The aim is to find the thickness of a film with (010) faces that brings the density of states near the Fermi level of TiW (Cmmm) to 1.656 states/eV per atom with a tolerance of 0.010 states/eV per atom. Calculations are carried out at the PBE level in SIESTA 5.4.2. The crystal structures had previously been relaxed with PBEsol. The search is restricted to the discrete settings 4.5, 6.8, 9 and 11.3 Å.

A first run is performed at 9 Å and gives 1.409 states/eV per atom. The value is too low. Since one run alone does not show which way to proceed, a further run is made at 4.5 Å, which yields 1.659 states/eV per atom. As this matches 1.656 states/eV per atom within the tolerance, the procedure is complete after two runs.